**Search for the pressure that yields a specified band gap in YSb (zinc blende)**

For YSb (zinc blende), the pressure is sought at which a band gap of 1.24 eV is obtained, with a tolerance of 0.04 eV. All runs were carried out with PBE in the unnamed plane-wave code. Only the settings -2, -1, 0, 0.9, 2.1, 4.5, 9, 15, 22.5 and 30 GPa could be sampled in the runs.

The initial run is performed at 15 GPa and gives 1.09 eV. With the value too low and the direction of change not yet known, a second setting, 30 GPa, is tried. This gives 0.76 eV.

A linear estimate from the last two runs places the target at about 8.18 GPa. The calculation is therefore performed at 9 GPa, the closest available setting, and yields 1.23 eV. Since the deviation from 1.24 eV is within the tolerance, this setting was accepted and the search was terminated after three runs.

For reference, the full sequence of runs is provided in the table that follows.

```
pressure (GPa),band gap (eV)
15,1.09
30,0.76
9,1.23
```